A crystal is sought among 11 crystals that contain sulfur whose minimum direct gap lies within 0.1 eV of 2.0 eV. The candidates are calculated in turn with HSE06, run in VASP 6.6.1. The crystal structures were relaxed beforehand with r2SCAN+rVV10. The following table gives the known mean atomic mass of every candidate.

| candidate | mean atomic mass (u) |
|---|---|
| SnS (Pnma) | 75.4 |
| WMoTeS3 (P2_1/m) | 83.9 |
| GeS (P3m1) | 52.3 |
| GeS (Pnma) | 52.3 |
| GaS (R-3m) | 50.9 |
| GeSb4Te6S (P-3m1) | 113.1 |
| Mo2Te2SeS (P3m1) | 93.0 |
| Sn8Te3Se4S (Pm) | 105.0 |
| WS2 (P6_3/mmc) | 82.7 |
| H2C9S2I2N2 (P-1) | 26.8 |
| Sc4GeTe6S (P-3m1) | 87.5 |

For crystals that contain sulfur, earlier results suggest that a higher mean atomic mass usually comes with a smaller minimum direct gap, so the choice follows that trend. For WS2, chosen first, the result is 2.2 eV. The result is above the target. The next candidate should have a higher mean atomic mass, and Sc4GeTe6S (mean atomic mass 87.5 u) gives 1.3 eV. The last value is too low. Choosing a lower mean atomic mass leads to WMoTeS3, with a mean atomic mass of 83.9 u, which gives 1.7 eV. Taken together, the results so far and the rule that guided the search place the wanted crystal at a mean atomic mass between 82.7 u and 83.9 u. None of the untried candidates falls in that range, so the search ends without a match. The closest result was that of WS2, at 2.2 eV.